We look for a crystal with an estimated Vickers hardness of 5.0 GPa, allowing 0.1 GPa, among 14 crystals that contain indium. One candidate at a time is calculated with PET-OMat-S in UPET. Previous calculations provide the bulk modulus of each candidate. They are listed in the table below.

| candidate | bulk modulus (GPa) |
|---|---|
| GaIn2As2P (Imm2) | 54.8 |
| AlGaIn4Sb6 (Pm) | 37.9 |
| In5Sb2As2P (R3m) | 43.2 |
| GaIn3P4 (Amm2) | 62.5 |
| AlIn2Sb3 (Imm2) | 39.7 |
| In3B2As5 (R3m) | 60.9 |
| In6AsN5 (P31m) | 101.2 |
| Al2InB3Sb5As (P1) | 60.5 |
| AlIn2AsP2 (P3m1) | 60.4 |
| AlIn3SbAsP2 (Pmm2) | 52.9 |
| GaIn5P6 (P3m1) | 59.8 |
| AlIn6Sb3As4 (R3m) | 43.2 |
| AlGa4InAs3P3 (P1) | 64.5 |
| In4BSb5 (Cm) | 43.3 |

Within crystals that contain indium, the estimated Vickers hardness has mostly been higher where the bulk modulus is higher, according to earlier results. This rule, limited to crystals that contain indium, steers the choice of candidates.

1. We begin with AlIn3SbAsP2. Its estimated Vickers hardness comes out as 4.3 GPa.
2. That is too low, so the next candidate has a higher bulk modulus: GaIn3P4, with 62.5 GPa. It gives 5.0 GPa.

With this result the search is complete, and this is the crystal that was looked for.